I search for the pressure that gives GaB3AsN3 (Cm) a density of 4.069 g/cm³ (tolerance 0.020 g/cm³), calculating with rev-vdW-DF2 in VASP. My calculations are restricted to 0, 2, 3 and 4 GPa, so the answer has to come from those runs.

First run at 0 GPa: 3.745 g/cm³.

The value so far is too low. Since pressure raises the density, I moved to 3 GPa, which gives 4.000 g/cm³.

Taking the last two points as a straight line puts the target at roughly 3.8 GPa, so I go to 4 GPa, the nearest setting. It gives 4.067 g/cm³.

That is inside the tolerance, and I need no further runs.

All runs described above are listed below in the order I made them.

```
pressure (GPa)  density (g/cm³)
0                         3.745
3                         4.000
4                         4.067
```